# Setting the biaxial strain in the (100) plane to match a wanted mean nearest-neighbour distance for Al2Ru (Fddd)

The question here is at which biaxial strain in the (100) plane the mean nearest-neighbour distance of Al2Ru (Fddd) reaches 2.589 Å, within 0.002 Å. We answer it with r2SCAN calculations in VASP. You can choose from -1, -0.5, 0, +0.5 and +1 %. Other settings cannot be run.

The first run, at 0 %, gives 2.569 Å. Running +1 % next gives 2.588 Å. This setting was chosen because the value was too low and stretching a crystal usually moves its atoms apart. The result falls within the tolerance, which completes the search.